## Screening crystals of space group P-4m2 for bulk modulus

Which of 13 crystals of space group P-4m2 has a bulk modulus of 94.6 GPa, to within 2.0 GPa? The bulk modulus is obtained candidate by candidate from PET-OMAD-S calculations in UPET.

The table below lists the mean nearest-neighbour distance of each candidate, taken from earlier calculations.

| candidate | mean nearest-neighbour distance (Å) |
|---|---|
| Al3InSb2As2 | 2.57 |
| Zr2Al3In3 | 2.98 |
| La2ZnAgSb4 | 3.01 |
| Ni2NCl | 1.96 |
| InAlSb2 | 2.71 |
| Cd2SeS | 2.56 |
| GaIn3As4 | 2.58 |
| ZnHgSe2 | 2.50 |
| Ga3InTl2P6 | 2.43 |
| Be2TeS | 2.22 |
| Li2Mg2BiAs | 2.75 |
| VSi5C6 | 1.89 |
| Mg2TeSe | 2.64 |

Earlier calculations on crystals of space group P-4m2 indicate that mean nearest-neighbour distance and bulk modulus mostly move in opposite directions: a larger mean nearest-neighbour distance usually accompanies a lower bulk modulus. The candidates are chosen accordingly.

1. The first candidate is La2ZnAgSb4, with a bulk modulus of 63.0 GPa.
2. This is too low, so a crystal with a smaller mean nearest-neighbour distance is taken next: Li2Mg2BiAs, whose mean nearest-neighbour distance is 2.75 Å. It gives 37.8 GPa.
3. The calculation for Li2Mg2BiAs contradicts the rule of thumb, moving the result away from the target. Other factors besides the mean nearest-neighbour distance play a role, and the search continues. A result below the target calls for a crystal with a smaller mean nearest-neighbour distance. The next candidate, Be2TeS (2.22 Å), gives 72.0 GPa.
4. Since the result is too low, Ni2NCl is chosen next for its smaller mean nearest-neighbour distance (1.96 Å). Its calculation yields 95.0 GPa.

This crystal is therefore the one sought, and the search ends.